# Biaxial strain in the (010) plane needed for a given density in TaNbO5 (Pmc2_1)

At which biaxial strain in the (010) plane does the density of TaNbO5 (Pmc2_1) reach 5.155 g/cm³, within 0.020 g/cm³? Calculations with LDA in the unnamed code answer this. Calculations can be done for -1, 0, +1 and +2 % and for no other setting.

At +2 %, the first run yields 4.815 g/cm³.

The value so far is too low. We know that stretching a crystal usually lowers its density. This points to +1 % as the next setting. It gives 4.929 g/cm³.

A linear estimate from the last two runs points to about −1.0 %. We run at −1 %, the closest setting available. The result is 5.154 g/cm³.

This falls within the tolerance of the target value, 5.155 g/cm³. The search ends after three runs.